Finding the biaxial strain in the (010) plane that gives KPH2SO3 (Cm) a set minimum direct gap

Using GPAW with PBE0@PBE, we change the biaxial strain in the (010) plane for KPH2SO3 (Cm) until its minimum direct gap lies within 0.01 eV of 6.86 eV. The calculations use structures relaxed previously with PBEsol. You can run the calculation at -0.5, 0, +0.5 and +1 %, but at no other setting.

The first run, at 0 %, gives 6.83 eV. The value is too low, and with only one run the direction is open, so a second run is made at +1 %. Result: 6.77 eV. A straight line through the last two results points to roughly -0.50 %. We take -0.5 %, the nearest setting available, and get 6.86 eV. The result is close enough to 6.86 eV, and the search ends here.